Among 8 crystals of space group Amm2 that contain phosphorus, one with a longitudinal speed of sound of 6.7 km/s is sought. The tolerance is 0.1 km/s. Candidates are calculated one after the other with MACE-MPA-0 in MACE.

Earlier calculations supply the volume per atom. The table gives it for every candidate.

```json
[
  {"candidate": "Ga2In2SbP3", "volume per atom (Å³)": 25.8},
  {"candidate": "BaNa3Sr2P3", "volume per atom (Å³)": 26.6},
  {"candidate": "GaIn3Sb2P2", "volume per atom (Å³)": 29.7},
  {"candidate": "TaNbMo2P4", "volume per atom (Å³)": 14.8},
  {"candidate": "Ga3BP3N", "volume per atom (Å³)": 16.0},
  {"candidate": "AlGa3Sb2P2", "volume per atom (Å³)": 24.9},
  {"candidate": "GaIn3SbP3", "volume per atom (Å³)": 27.2},
  {"candidate": "GaIn3As3P", "volume per atom (Å³)": 27.5}
]
```

Earlier results cover crystals of space group Amm2 that contain phosphorus. In them, a lower longitudinal speed of sound usually accompanies a larger volume per atom. That trend guides which candidate comes next. The opening candidate is BaNa3Sr2P3, with a result of 4.8 km/s. Too low. The next pick is Ga3BP3N, whose volume per atom is smaller, at 16.0 Å³. The result is 5.2 km/s. The result is too low. Next comes TaNbMo2P4, with a smaller volume per atom of 14.8 Å³. Its value is 6.9 km/s. No crystal was found. By the guiding rule, the volume per atom should lie between 14.8 Å³ and 16.0 Å³. None of the remaining candidates has a volume per atom in that window. The nearest value was 6.9 km/s, for TaNbMo2P4. The target was 6.7 km/s.